## Which of the crystals of four elements meets the effective electron mass requirement

This memo describes a search among 11 crystals of four elements for a crystal whose effective electron mass is 0.237 mₑ, within 0.020 mₑ. Each candidate is calculated in turn with r2SCAN+rVV10 in VASP. All calculations used structures that had been relaxed beforehand with PBE.

The table below lists the band gap of every candidate, taken from earlier calculations.

| candidate | structure | band gap (eV) |
|---|---|---|
| Cd2SiSnN4 | Pc | 0.908 |
| LuScAl2O6 | P4/mmm | 2.185 |
| KNa2SbCl6 | P4/m | 1.332 |
| TiSnPb2O6 | Fm-3m | 2.978 |
| LuYAl2O6 | P4/mmm | 3.462 |
| Al2GaInO6 | Cm | 2.508 |
| Cs4Ag2BiSb | Amm2 | 1.199 |
| ZnCd2Te2Se | P3m1 | 0.824 |
| Sc2ZrPbO6 | Pmn2_1 | 3.455 |
| AlInCu2O4 | P2/m | 1.221 |
| YMg2PO6 | Cc | 4.232 |

Since earlier results for crystals of four elements mostly pair a larger band gap with a larger effective electron mass, the band gap of each candidate serves as a guide to its effective electron mass.

The first candidate is TiSnPb2O6, and its effective electron mass comes out at 0.312 mₑ.

That is too high. A candidate with a smaller band gap is needed, so Al2GaInO6 (2.508 eV) comes next and gives 0.305 mₑ.

This is too high, so the next candidate has a smaller band gap: KNa2SbCl6, whose band gap is 1.332 eV. It gives 0.249 mₑ.

The result lies within the tolerance, which makes this the crystal the search set out to find.